Selecting one of the crystals that contain hafnium by its maximum zone-centre phonon frequency without LO shift

A maximum zone-centre phonon frequency without LO shift of 588 cm⁻¹, within 20 cm⁻¹, is sought among 13 crystals that contain hafnium. Candidates are calculated one after another with HSE06 in the unnamed plane-wave code.

For all candidates, the mean atomic mass is known in advance. The values are as follows.

```
candidate    structure  mean atomic mass (u)
HfTaGe          I4/mmm                 144.0
HfTiO4          I4_1md                  48.4
Hf4PdPt3Ge4      P-43m                 141.3
HfTa2SiC4         P3m1                  77.1
HfTi2C3           Immm                  51.7
HfMo2N            Cmmm                  96.1
HfZnCu2S4        I-42m                  62.4
Hf2SiGeO8        I-4m2                  48.8
Ba2HfTaO6        Fm-3m                  73.0
Ba2HfSe2S2      I4/mmm                  96.5
Hf2Ni           I4/mcm                 138.6
Hf2N         CdI2 type                 123.7
HfTaSi          P4/nmm                 129.2
```

Earlier results for crystals that contain hafnium show that those with a higher mean atomic mass mostly have a lower maximum zone-centre phonon frequency without LO shift. This trend guided the choice of candidates. Hf2SiGeO8 is calculated first. Its maximum zone-centre phonon frequency without LO shift comes out as 993 cm⁻¹. This exceeds the target. HfMo2N is chosen next, since its mean atomic mass of 96.1 u is higher. The result is 579 cm⁻¹. This is the crystal that was looked for. No further crystals were checked.